Question: which of 14 crystals that contain gallium reaches a maximum zone-centre phonon frequency without LO shift of 426.56 cm⁻¹, within 20.00 cm⁻¹? I compute candidates one by one using MACE-MPA-0 in MACE.

The table below lists the bulk modulus of every candidate, taken from earlier calculations.

```
candidate	structure	bulk modulus (GPa)
ScTaGa2Ni2	Pmc2_1	136.97
CsGaCl3	cubic perovskite	31.86
GaInB2N4	Pm	138.35
Al4Ga2As5P	Cm	79.96
Li3AlGa2O6	P-31m	125.13
Sc4GaInN6	Pm	185.04
GaIn2Sb2P	I-4m2	49.67
GaInBSb3	Cm	54.10
AlGa2Sb3	Imm2	50.84
Ga2Cu2TeS3	C2	61.22
AlGa4P5	I-4	83.16
Gd2AlGaO6	R3	158.27
Al2GaSbN4	Pm	127.53
Ga2Co3Ag3	Pmmm	91.94
```

I rely on a trend from earlier results for crystals that contain gallium: those whose bulk modulus is higher mostly have a maximum zone-centre phonon frequency without LO shift that is higher.

My first run is for Li3AlGa2O6. The maximum zone-centre phonon frequency without LO shift is 630.16 cm⁻¹. The result is above the target. Next is AlGa4P5, whose bulk modulus is lower at 83.16 GPa. It gives 414.46 cm⁻¹. This crystal fits the requirement. Search complete.